Aim: find the strain along [0001] under uniaxial stress at which ScGaO3 (P6_3/mmc) has a mean nearest-neighbour distance of 1.9743 Å, within 0.0009 Å. Calculations with PBEsol in VASP. Only the following settings are open for runs: -2, -1, 0, +1 and +2 %.

Run 1, at 0 %, gives 1.9683 Å. With the value too low, +1 % is taken next, since stretching a crystal usually moves its atoms apart. Obtained: 1.9724 Å. Same direction, further: run at +2 %, giving 1.9767 Å. The target 1.9743 Å falls between the results of the neighbouring settings +1 % and +2 %. Neither is within tolerance. Best available: +1 %, 1.9724 Å. By linear interpolation the target would be reached near +1.4 %.